One at a time, candidates from 11 crystals of space group C2 are calculated with PET-MAD-S 1.6+D3(BJ) in UPET 0.3.1 until one shows a transverse speed of sound of 3.148 km/s, within 0.070 km/s. For each candidate the mean nearest-neighbour distance is already known from earlier work of this kind and appears in the table that follows.

| candidate | mean nearest-neighbour distance (Å) |
|---|---|
| In2Ag2TeSe3 | 2.63 |
| HfSi2Ge3N8 | 1.77 |
| ZnCd2Te3 | 2.71 |
| Zn2Cd4TeS5 | 2.44 |
| Ga2Cu2SeS3 | 2.29 |
| Mg2CdHg3Te6 | 2.80 |
| Ga2In2SbAs2P | 2.47 |
| Ga3In2As5 | 2.48 |
| Al2Cu2SeS3 | 2.28 |
| In2Cu2SeS3 | 2.35 |
| Hf3Ge3N8 | 1.88 |

Among crystals of space group C2, a larger mean nearest-neighbour distance has mostly gone together with a lower transverse speed of sound in earlier results, and the choice of candidates follows this trend. For Mg2CdHg3Te6, the first candidate, the calculated transverse speed of sound is 1.300 km/s. The result is too low. The next candidate therefore has a smaller mean nearest-neighbour distance: Hf3Ge3N8, at 1.88 Å, which gives 2.180 km/s. This is too low, so a crystal with a smaller mean nearest-neighbour distance comes next: HfSi2Ge3N8, with a mean nearest-neighbour distance of 1.77 Å. It gives 3.915 km/s. Across three runs, the search narrowed the mean nearest-neighbour distance of the wanted crystal to the interval from 1.77 Å to 1.88 Å, as the results and the guiding rule require. The candidate list holds no untried crystal in that interval, and the search ends without a result. The closest value obtained was that of HfSi2Ge3N8, 3.915 km/s.